Here we search for the biaxial strain in the (110) plane that gives AlGa2Sb2N (I-4m2) a strain normal to the plane of -1.296 %, with a tolerance of 0.200 %, by running PBE calculations in VASP. Runs are available at -2, -1, +1 and +2 % and at no other settings.

To begin, we try +2 %. The result is -2.453 %. The result is too low, and a crystal that is stretched in a plane usually gets thinner across it. Following that, we choose +1 % for the next run and obtain -1.208 %. We are now close enough to the target of -1.296 %, and the search is complete after two runs.